**Searching crystals of space group Fm-3m for a wanted shear modulus**

Goal: a shear modulus of 34.8 GPa, within 4.0 GPa, among 11 crystals of space group Fm-3m. The shear modulus comes from SevenNet-l3i5 calculations in SevenNet, one candidate at a time. Earlier calculations already give the formation energy for every candidate. These values are collected in the following table.

| candidate | formation energy (eV/atom) |
|---|---|
| K2NbBiO6 | -1.754 |
| Ba2TiRuO6 | -2.422 |
| Fe7Cu | 0.066 |
| Cs2WCl6 | -1.467 |
| K2TaSbO6 | -2.119 |
| K2WCl6 | -1.406 |
| Rb2WCl6 | -1.431 |
| SrTa2PbO6 | -2.467 |
| Ba2TiSnO6 | -2.646 |
| SrCaSn2O6 | -2.116 |
| Cr3Si | -0.274 |

Among crystals of space group Fm-3m, the formation energy and the shear modulus have mostly moved in opposite directions in earlier results: where the formation energy is higher, the shear modulus is usually lower. The search uses this as a guide. First candidate: K2TaSbO6, with a shear modulus of 112.1 GPa. That is too high, so the next candidate should have a higher formation energy: Cr3Si, with -0.274 eV/atom. It gives 55.1 GPa. The result is above the target. I turn to a crystal with a higher formation energy, Fe7Cu (0.066 eV/atom), which gives 33.4 GPa. The search is complete after three runs, since this crystal is the one that was looked for.